## Locating a chosen band gap among crystals of space group P2

This section searches 10 crystals of space group P2 for a crystal with a band gap of 2.7 eV, to within 0.1 eV. Each candidate in turn is calculated in GPAW with LDA.

As a starting point, the formation energy of each candidate is taken from earlier calculations and shown in the table.

\begin{tabular}{lr}
\hline
candidate & formation energy (eV/atom) \\
\hline
SiSnPbO6 & -1.69 \\
GaSiGe2 & 0.18 \\
SiGe2Sn & 0.21 \\
SiGe2Pb & 0.30 \\
SiGeSnO6 & -2.08 \\
Sc2TaNbO8 & -3.54 \\
TaVSi4 & -0.54 \\
SiSnCO6 & -1.88 \\
HfTi2VO8 & -3.27 \\
WSiGeO6 & -2.11 \\
\hline
\end{tabular}

Earlier results for crystals of space group P2 show that those with a higher formation energy mostly have a smaller band gap. This trend guides the choice of candidates.

1. The first candidate is SiGeSnO6, whose band gap comes out at 3.0 eV.
2. Since the value exceeds the target, the search moves to SiSnCO6, whose formation energy of -1.88 eV/atom is higher. Its result is 2.6 eV.

Since this falls within the tolerance, the search is complete and this crystal is the answer.